Determining the strain along [11-20] under uniaxial stress that yields a target transverse strain in W3MoSe6S2 (P3m1)

For W3MoSe6S2 (P3m1), the strain along [11-20] under uniaxial stress is to be found at which the transverse strain equals -0.27 % within 0.03 %. To this end, a series of calculations is performed in tblite with GFN1-xTB. Runs were possible at -2.4, -1.2, +1.2 and +2.4 % only, and the discussion below is confined to these settings.

As a starting point, the calculation at -1.2 % gives 0.16 %. At +1.2 %, the calculation gives -0.17 %. This setting was selected because the preceding value was too high and because a crystal that is stretched in one direction usually shrinks across it.

From the last two runs, a linear estimate gives about +1.9 %. Of the available settings, +2.4 % lies closest, and it yields -0.33 %. Although the target of -0.27 % falls between the results obtained for +1.2 % and +2.4 %, which are neighbouring settings, neither result lies within the tolerance. Of the two, +2.4 % comes closest, giving -0.33 %. A straight line drawn between the two results would meet the target at roughly +1.9 %.